We want a mean nearest-neighbour distance of 2.5869 Å for KCu4As2 (R-3m), within 0.0020 Å. The setting to change is the biaxial strain in the (0001) plane. All runs are PBE calculations in GPAW 26.7.0. We can only run the calculation at -1.5, 0, +1.5 and +3 %. No other settings are available.

We start at +1.5 %. The result is 2.6213 Å. So far the result is too high. Because stretching a crystal usually moves its atoms apart, the next setting is 0 %. It gives 2.6041 Å.

By a straight line through the last two runs, the target lies near -1.5 %. The nearest setting is -1.5 %. It yields 2.5870 Å. The value matches 2.5869 Å within the tolerance, and no further run is needed.